Selecting from crystals that contain oxygen by target band gap

Target: a band gap of 2.41 eV, within 0.20 eV, among 11 crystals that contain oxygen. Each candidate is calculated in turn using MS2 in VASP. The geometries used were relaxed with PBEsol in advance.

The candidates are listed below with their mean atomic mass, which is already known.

| candidate | mean atomic mass (u) |
|---|---|
| GaAg3O3 (R32) | 63 |
| GeO2 (P3_121) | 35 |
| KH2BrCl2O (Pc) | 30 |
| BaTi2PbO6 (I4mm) | 54 |
| Si3CO8 (C2) | 19 |
| Ce2TiO6 (P-3m1) | 47 |
| HfZn2SiO6 (R3) | 43 |
| TaVO5 (P2/m) | 45 |
| ZrTiO4 (Cmmm) | 34 |
| SiO2 (rutile) | 20 |
| CdSO4 (Pmn2_1) | 35 |

The choice is guided by earlier results for crystals that contain oxygen: where the mean atomic mass is higher, the band gap is mostly smaller.

First comes SiO2. Its band gap is 6.00 eV. As the value is above the target, TaVO5 is chosen next for its higher mean atomic mass of 45 u. It yields 0.74 eV. Below target. Next is ZrTiO4, whose mean atomic mass is lower, at 34 u. It returns 2.51 eV. The result is close enough to the target, and the search among crystals stops here.